Computational screening of crystals of two elements by longitudinal speed of sound

Among 9 crystals of two elements, we search for one with a longitudinal speed of sound of 6.41 km/s within 0.20 km/s. Candidates are computed one by one using PBEsol in VASP.

As a starting point, the table below gives the mean nearest-neighbour distance of each candidate from earlier calculations.

| candidate | structure | mean nearest-neighbour distance (Å) |
|---|---|---|
| Si7C | Pmm2 | 2.1322 |
| VCr3 | Fm-3m | 2.4622 |
| Ba3Li | Fm-3m | 3.9715 |
| NbZn3 | Cu3Au type | 2.7421 |
| Na3P | I4/mmm | 2.9919 |
| Mg3Hg | Cu3Au type | 3.0797 |
| Si2Ge | I-4m2 | 2.3820 |
| Si3Ge | P-4m2 | 2.3677 |
| Sn3N4 | P6_3/m | 2.0295 |

For crystals of two elements, earlier results show that a larger mean nearest-neighbour distance mostly goes with a lower longitudinal speed of sound. This trend guides the choice of the next candidate. Starting with Na3P yields 4.92 km/s. Next is VCr3, whose mean nearest-neighbour distance of 2.4622 Å is smaller. Its result is 7.40 km/s. Linear estimation from the latest pair suggests a mean nearest-neighbour distance near 2.6737 Å, so NbZn3 (2.7421 Å) is next, yielding 5.50 km/s. The search concluded without a match. Based on the results obtained and the rule guiding the selection, the desired crystal should have a mean nearest-neighbour distance between 2.4622 Å and 2.7421 Å, yet none of the remaining untried candidates falls within this range. The closest computed value, 5.50 km/s, was found for NbZn3.